At what pressure does the density of SrSnS3 (Amm2) reach 4.05 g/cm³, within 0.02 g/cm³? This is determined by calculations with PBE in VASP 6.6.1. Runs can be carried out at the following settings only: 0, 1.5, 3 and 4.5 GPa.

The initial run at 0 GPa gives a value of 3.93 g/cm³.

The value obtained is too low. Physically, pressure raises the density. The search accordingly proceeds to 1.5 GPa, with a result of 4.04 g/cm³. Since this is within the tolerance, the search is closed, having taken two runs in total.